Density target across crystals that contain sulfur

Goal: among 9 crystals that contain sulfur, find one with a density of 7.5 g/cm³, within 0.1 g/cm³. Density is calculated one candidate at a time with PBE+D3(BJ) in GPAW 26.7.0.

Mean atomic mass is already known for all candidates:

| candidate | structure | mean atomic mass (u) |
|---|---|---|
| NbMoSn2S8 | Pmm2 | 56.90 |
| NbReTeS3 | P3m1 | 83.82 |
| NbW2MoS8 | P3m1 | 67.75 |
| Sn2Se3S | Pm | 84.40 |
| HfTeS | P-3m1 | 112.72 |
| Ti3ReSe4S4 | P-6m2 | 64.49 |
| V2W2SeS7 | Pm | 64.41 |
| W2SeS3 | P-3m1 | 90.47 |
| ReW3Se6S2 | P3m1 | 106.31 |

For crystals that contain sulfur, a higher mean atomic mass has mostly gone with a higher density in earlier results. That trend steers the selection. First candidate: Sn2Se3S. Density: 5.7 g/cm³. Result too low. Next candidate HfTeS, mean atomic mass 112.72 u, higher than before. Result 7.5 g/cm³. This crystal meets the target within tolerance. The search stops here.